Problem: at which thickness of a film with (100) faces does the density of states near the Fermi level of WMoSi4 (C2/m) reach 0.275 states/eV per atom, to within 0.040 states/eV per atom? We answer this with PBE calculations in SIESTA. Before the calculations, all structures were relaxed with a different method, PBEsol. Keep in mind that calculations are available only at 3.9, 7.8, 11.7 and 15.6 Å, so the answer has to be one of these settings.

Starting at 11.7 Å, we find 0.388 states/eV per atom. The value is above the target. With only one point we cannot yet tell the direction, so we try 7.8 Å, which gives 0.518 states/eV per atom.

The last step went the wrong way, so we try 15.6 Å, on the other side. This gives 0.277 states/eV per atom. This is within the tolerance, so the search stops here.

To close, the table shows all runs in the order in which they were made.

\begin{tabular}{lr}
\hline
thickness (Å) & DOS within 0.2 eV of the Fermi level (states/eV per atom) \\
\hline
11.7 & 0.388 \\
7.8 & 0.518 \\
15.6 & 0.277 \\
\hline
\end{tabular}